We seek the biaxial strain in the (11-20) plane that brings the mean nearest-neighbour distance of MgZnO2 (P3m1) to 1.9777 Å. The tolerance is 0.0008 Å. Calculations use PBEsol in VASP. Calculations are available only at 0, +1, +2 and +3 %.

The first run, at +2 %, gives 1.9839 Å.

The current result is too high. It is known that stretching a crystal usually moves its atoms apart. The search therefore moves to 0 %, which gives 1.9732 Å.

Drawing a straight line through the last two results points to about +0.8 %. At the nearest setting, +1 %, the result is 1.9782 Å.

The tolerance is met, and the search ends here.